GeSnSb4Te8 (single layer): finding the biaxial strain in its plane that gives a target electron affinity

To find the biaxial strain in its plane at which GeSnSb4Te8 (single layer) has an electron affinity of 4.8 eV, within 0.1 eV, a series of PBEsol calculations was run in VASP. Runs can be performed at 0, +1, +2 and +4 %, and at no settings in between.

At 0 %, the first calculation gives a value of 4.2 eV. The opening run sat at one end of the available settings, and the value it produced was too low. The remaining candidates all lie on one side, so +2 % comes next. Its result is 4.5 eV. A straight line through the last two runs reaches the target at about +4.0 %. The nearest available setting is +4 %, which gives 4.8 eV. That value is close enough to the target of 4.8 eV, and no further runs are needed.